# Screening crystals that contain silicon by density

Among 16 crystals that contain silicon, we look for one with a density of 14.891 g/cm³, to within 0.400 g/cm³. Candidates are calculated one after another with PET-OMat-S in UPET.

The following table gives the known mean atomic mass for every candidate.

```
candidate,mean atomic mass (u)
NbMo3Si3Ge (Pm),67.2
SiGe4PbN8 (C2/m),45.6
TiTaSiGe (Pmmm),82.4
Pt8SiGe3 (I4/mmm),150.6
LaNi2SiGe (Fmm2),71.4
W2SiC (R-3m),101.9
Nb4Zn3In6Si3 (Pmm2),83.8
Mg2Zn2Si4P3N5 (P1),28.4
Cr3Si4As2 (C222),46.5
BeSiAs2 (I-42d),46.7
CdSiP2 (I-42d),50.6
HfTaCo4Si4 (Cmmm),70.8
Ti2Si3C5 (P3m1),24.0
CoNiSi2 (P4/mmm),43.4
W3Si5Ge (Fmm2),85.0
SmMn2Si2 (I4/mmm),63.3
```

Earlier results for crystals that contain silicon show that those with a higher mean atomic mass mostly have a higher density. This guides the choice of the next candidate. The calculation for BeSiAs2, the first candidate, gives 4.006 g/cm³. The value falls short of the target. A crystal with a higher mean atomic mass is next, W2SiC with 101.9 u, and it gives 12.956 g/cm³. Too low, so we move to a higher mean atomic mass. For Pt8SiGe3, with 150.6 u, the result is 14.925 g/cm³. That meets the tolerance. The search ends here after three runs.